Selecting a crystal from films with (110) faces by its electron affinity

This part of the report searches 15 films with (110) faces for one with an electron affinity of 3.011 eV, within 0.100 eV, and the electron affinity of each candidate is calculated in turn with HSE06@PBE in GPAW 26.7.0. For the structures, I used geometries that had been relaxed earlier with PBE.

The table below gives the band gap for each candidate, taken from earlier calculations.

```json
[
  {"candidate": "Cd5Te3Se2(110)", "crystal structure": "–", "film": "12 Å, Se at the surface", "band gap (eV)": 1.6},
  {"candidate": "BaCaCl4(110)", "crystal structure": "–", "film": "10 Å, Ca at the surface", "band gap (eV)": 5.7},
  {"candidate": "BaTe(110)", "crystal structure": "rock salt", "film": "12.5 Å", "band gap (eV)": 2.0},
  {"candidate": "SnS2(110)", "crystal structure": "Fd-3m", "film": "5.3 Å", "band gap (eV)": 2.1},
  {"candidate": "SnC(110)", "crystal structure": "zinc blende", "film": "5.4 Å, H-capped", "band gap (eV)": 3.1},
  {"candidate": "AgPS3(110)", "crystal structure": "C2/m", "film": "11.3 Å", "band gap (eV)": 2.7},
  {"candidate": "SiC(110)", "crystal structure": "zinc blende", "film": "15.5 Å, H-capped", "band gap (eV)": 2.6},
  {"candidate": "MgSiN2(110)", "crystal structure": "I-42d", "film": "6.5 Å", "band gap (eV)": 3.6},
  {"candidate": "HfO2(110)", "crystal structure": "I4_1/amd", "film": "5.7 Å", "band gap (eV)": 5.4},
  {"candidate": "In2BiSb(110)", "crystal structure": "–", "film": "9 Å, Bi at the surface", "band gap (eV)": 1.0},
  {"candidate": "CdS(110)", "crystal structure": "zinc blende", "film": "6.3 Å", "band gap (eV)": 2.6},
  {"candidate": "PbSe(110)", "crystal structure": "rock salt", "film": "13.1 Å", "band gap (eV)": 1.4},
  {"candidate": "CaO(110)", "crystal structure": "rock salt", "film": "6.8 Å", "band gap (eV)": 3.7},
  {"candidate": "HfSnS4(110)", "crystal structure": "Imma", "film": "5.2 Å", "band gap (eV)": 2.1},
  {"candidate": "Na2Se(110)", "crystal structure": "antifluorite", "film": "4.8 Å", "band gap (eV)": 2.9}
]
```

Earlier results for films with (110) faces show that those with a larger band gap mostly have a smaller electron affinity, and this trend was used to guide the choice of candidates.

The first candidate is PbSe(110), whose electron affinity comes out as 3.644 eV. As this is too high, a crystal with a larger band gap was needed, so SnS2(110) (band gap of 2.1 eV) came next and gave 4.569 eV. Contrary to the rule of thumb, the result for SnS2(110) went away from the target, showing that the band gap is not all that counts, and so the search carries on. Because the last result is too high, CaO(110) was taken next, as its band gap of 3.7 eV is larger, and the calculation gives 1.296 eV. The last two results give a straight line that reaches the target at a band gap of roughly 2.9 eV, and Na2Se(110), whose band gap of 2.9 eV is nearest among those left, gives 2.105 eV. The value is below the target, so the search moves to a candidate with a smaller band gap. This is SiC(110), whose band gap is 2.6 eV, and it gives 3.039 eV. As this falls within the allowed deviation from 3.011 eV, this crystal is the one that was sought, and the search stopped here.